### Finding the biaxial strain in the (0001) plane at which Zr3CoNi2Si3 (P3m1) reaches a target mean nearest-neighbour distance

At which biaxial strain in the (0001) plane does the mean nearest-neighbour distance of Zr3CoNi2Si3 (P3m1) come to 2.4496 Å, within 0.0020 Å? This was determined from PET-MAD-S 1.6 calculations in UPET 0.3.1. Within this study, runs can be made at -3, -2, -1 and 0 % and at no other setting.

The first run, at 0 %, gives 2.4659 Å.

At this stage the result was too high. It is known that stretching a crystal usually moves its atoms apart, so -2 % was chosen next, giving 2.4339 Å.

The linear estimate from the last two runs is about -1.0 %. Choosing the nearest setting, -1 %, gives 2.4503 Å.

The result agrees with the target of 2.4496 Å within the tolerance, so the search stopped here.